In this part I wanted to find out at which shear strain between [001] and [100] the mean nearest-neighbour distance of Cu3Pd (P4/mmm) reaches 2.608 Å, within 0.004 Å. To answer this I ran calculations with MACE-MPA-0 in MACE 0.3.16. Only 0, +1.8, +3.6 and +5.4 % could be used as settings in my runs.

My first run, at 0 %, gave 2.632 Å. Since I had started at one end of the range and the result was too high, I could only move in one direction. I chose +1.8 % next, and it gave 2.607 Å. Since this lies within the tolerance, I took it as the final result and stopped. From an interpolation between the runs, 2.608 Å itself would be reached at about +1.73 %.